I want to find which of 12 crystals of space group I-4 that contain nitrogen has a formation energy of -0.763 eV/atom, within 0.040 eV/atom. I calculate the formation energy one candidate at a time with r2SCAN in VASP.

The candidates and their mean atomic masses, which are already known:

```
candidate  mean atomic mass (u)
ScZn2PN4                     33
HfSi5N8                      31
GaIn4N5                      60
Ga4As2PN                     59
HfSn5N8                      63
YAlGa2N4                     39
Al4As2PN                     38
YGa2InN4                     50
Zn2InPN4                     42
AlIn2AsN4                    48
In4As2PN                     82
Zn2AlPN4                     31
```

For crystals of space group I-4 that contain nitrogen, earlier results suggest that the formation energy is mostly higher when the mean atomic mass is higher. I pick the next candidate with this in mind.

1. My first calculation is for HfSn5N8. The result is -0.128 eV/atom.
2. That is too high, so I take a crystal with a lower mean atomic mass: Al4As2PN, with 38 u. It gives -0.775 eV/atom.

So this is the one, found after two runs.